The target is a Debye temperature of 246.0 K for PbSe (rock salt), within 5.0 K, and the setting to be found is the share of Pb replaced by Ge. All runs use PET-OMAD-S in UPET 0.3.1. Runs are possible at 0, 25, 50, 75 and 100 % and at no other setting.

A first run at 0 % gives 175.4 K.

The starting setting sat at the edge of what is available, and the value it produced is too low. That leaves only settings on one side. Running 50 % next gives 213.5 K.

From the last two runs, a linear estimate places the target near 93 %. The run at 100 %, the nearest available setting, gives 281.8 K.

A straight line through the last two runs reaches the target at about 74 %. The nearest available setting is 75 %, which gives 242.8 K.

The value falls within the tolerance of the target, which completes the search in four runs.